Ru (hcp): setting the mean nearest-neighbour distance by thickness of a film with (11-20) faces

This entry tracks a search over thickness of a film with (11-20) faces for Ru (hcp). The target is a mean nearest-neighbour distance of 2.58 Å within 0.01 Å, and each run uses PBE in Quantum ESPRESSO. Of all possible settings, only 4.1, 5.4, 6.8 and 8.2 Å can be used in a run.

Starting point 5.4 Å yields 2.54 Å.

Below target so far. To find out which way to go, the next run is at 6.8 Å and gives 2.58 Å.

Close enough to 2.58 Å. Done after two runs.